This section searches 12 films with (11-20) faces for a surface energy of 0.570 J/m² within 0.030 J/m², calculating one candidate at a time with PBE in VASP.

The mean nearest-neighbour distance of each candidate is known from earlier calculations and is listed in the following table.

| candidate | crystal structure | film | mean nearest-neighbour distance (Å) |
|---|---|---|---|
| MgZn3Te2S2(11-20) | P3m1 | 4.2 Å | 2.407 |
| Al2InP3(11-20) | P3m1 | 4.0 Å | 2.344 |
| CoNiAs2(11-20) | P-3m1 | 7.2 Å | 2.325 |
| KScTeS(11-20) | R3m | 6.1 Å | 2.738 |
| Tl2CO(11-20) | P3m1 | 5.8 Å | 2.254 |
| In5SbAsP3(11-20) | R3m | 4.3 Å | 2.573 |
| Sn3Te2Se(11-20) | P-3m1 | 6.7 Å | 3.021 |
| Al2PN(11-20) | P3m1 | 7.0 Å | 1.971 |
| CaClF(11-20) | P6_3/mmc | 5.9 Å | 2.381 |
| MgZn3O4(11-20) | P3m1 | 8.2 Å | 1.945 |
| Pb2TeS(11-20) | R-3m | 6.7 Å | 2.968 |
| MnCdTe2(11-20) | P-3m1 | 8.5 Å | 2.873 |

The selection relies on a trend found earlier for films with (11-20) faces: a larger mean nearest-neighbour distance mostly accompanies a lower surface energy.

The first candidate is MgZn3O4(11-20), whose surface energy comes out as 1.000 J/m².

Too high a result calls for a larger mean nearest-neighbour distance. The candidate MgZn3Te2S2(11-20), at 2.407 Å, gives 0.202 J/m².

By a linear estimate, the target corresponds to a mean nearest-neighbour distance of about 2.194 Å. The candidate nearest to this, Tl2CO(11-20) at 2.254 Å, yields 0.633 J/m².

A linear estimate from the last two results puts the target near a mean nearest-neighbour distance of 2.276 Å. The closest remaining candidate is CoNiAs2(11-20), with 2.325 Å, which yields 0.986 J/m².

Against the expected tendency, CoNiAs2(11-20) lies further from the target than the previous candidate. The mean nearest-neighbour distance is thus not the only factor, and the search goes on. Since the value is too high, the search moves to a larger mean nearest-neighbour distance and takes CaClF(11-20) (2.381 Å), which yields 0.508 J/m².

The result falls short of the target. The next candidate is therefore Al2InP3(11-20), whose mean nearest-neighbour distance is smaller at 2.344 Å. Its result is 0.586 J/m².

This crystal is therefore the one sought, and the search ends.